Among 11 crystals that contain nitrogen, we look for one whose effective hole mass comes to 0.16 mₑ, allowing 0.04 mₑ either way. We calculate the effective hole mass with optB88-vdW in SIESTA, one crystal at a time.

For each candidate, the minimum direct gap is already known from earlier calculations. The table that follows lists them.

\begin{tabular}{lrr}
\hline
candidate & structure & minimum direct gap (eV) \\
\hline
Ga3AlN4 & Cm & 2.2 \\
AlGa2N3 & I-4m2 & 2.3 \\
B2PN & P-4m2 & 0.7 \\
Y6ScInN8 & P2/m & 0.5 \\
TaSbN2O & Fmmm & 0.3 \\
Ga3InB2N6 & P3m1 & 1.0 \\
YScAlN3 & P3m1 & 1.6 \\
Ba2SiGeN4 & I-4 & 2.6 \\
Si3Ge3N8 & Pm & 3.0 \\
Zn2AlPN4 & I-4 & 3.5 \\
Ga2InN3 & I-4m2 & 0.5 \\
\hline
\end{tabular}

When we choose among the candidates, a pattern from earlier results helps. In crystals that contain nitrogen, those with a larger minimum direct gap mostly also have a larger effective hole mass.

1. First we take Ga3InB2N6, for which the effective hole mass is 0.65 mₑ.
2. Since the value exceeds the target, the next candidate should have a smaller minimum direct gap. The calculation for TaSbN2O, whose minimum direct gap is 0.3 eV, gives 0.14 mₑ.

That is within the tolerance, which means we have found the crystal we wanted.